### Worked example: finding the share of Sb replaced by Bi at which Sb2Se3 (single layer) reaches a chosen ionisation energy

We want the share of Sb replaced by Bi that brings the ionisation energy of Sb2Se3 (single layer) to 5.609 eV, with a tolerance of 0.030 eV. To find it, we run calculations with PBEsol in GPAW at several settings. The available settings are limited to 0, 16.7, 66.7, 83.3 and 100 %.

Our first try is at 100 %, and it comes out at 5.937 eV.

We began at one end of the range and got a value above the target. The search can only continue in one direction now. Trying 83.3 % gives 5.794 eV.

The last two runs define a straight line that meets the target at around 62 %. At 66.7 %, the closest setting, we get 5.628 eV.

So 66.7 % is our answer, with 5.628 eV. We reached it in three runs.